To establish the strain along [001] under uniaxial stress that gives LaBO3 (P2_1/m) a minimum direct gap of 4.358 eV, within 0.004 eV, a series of mBJ calculations is run in VASP. The crystal structures had been relaxed with PBE beforehand. Calculations are available only at -2, -1, 0 and +1 %.

A first calculation at 0 % yields 4.332 eV. This is below the target. As a single run does not show which direction to take, a second run is made at -1 %. It gives 4.358 eV. With this result inside the tolerance, the search is complete after two runs.